# An ionisation energy target and a screen of films that contain gallium

Here the task is to pick, out of 12 films that contain gallium, one whose ionisation energy is 5.1 eV, within 0.1 eV. Each candidate is run separately with HSE06 in the unnamed plane-wave code.

Earlier calculations give the band gap of every candidate, listed below.

| candidate | crystal structure | film | band gap (eV) |
|---|---|---|---|
| GaAlSb2(110) | I-42d | 17.4 Å | 1.16 |
| TaGaO4(001) | P2/c | 9.9 Å | 4.58 |
| GaCdSbSe(11-20) | R3m | 10.8 Å | 1.70 |
| ZnGaAgSe3(010) | Cm | 6.0 Å | 2.48 |
| Ga2GeTe(110) | I-42d | 12.6 Å | 1.12 |
| SrAlGaS4(101) | P4/nbm | 9.2 Å | 3.58 |
| GaBiTeO6(11-20) | P312 | 10.4 Å | 3.58 |
| NbGaO4(001) | P2/c | 4.9 Å | 4.31 |
| Al2Ga3SbP4(11-20) | R3m | 5.9 Å | 0.75 |
| GaAlAs2(110) | I-42d | 14.0 Å | 1.44 |
| Ga2O3(010) | Pbcn | 5.0 Å | 2.92 |
| GaBiO3(001) | Pcca | 14.9 Å | 3.01 |

The choice is guided by a trend seen in earlier results for films that contain gallium: a larger band gap mostly goes with a higher ionisation energy. The first candidate is SrAlGaS4(101), and its ionisation energy comes out as 6.7 eV. Too high. Moving to a smaller band gap, the next candidate is GaCdSbSe(11-20) at 1.70 eV, giving 5.4 eV. A straight line through the last two results puts the target at a band gap of about 1.27 eV. Of those left, GaAlSb2(110) comes nearest (1.16 eV), and it gives 5.0 eV. It falls within the tolerance, so the crystal has been found.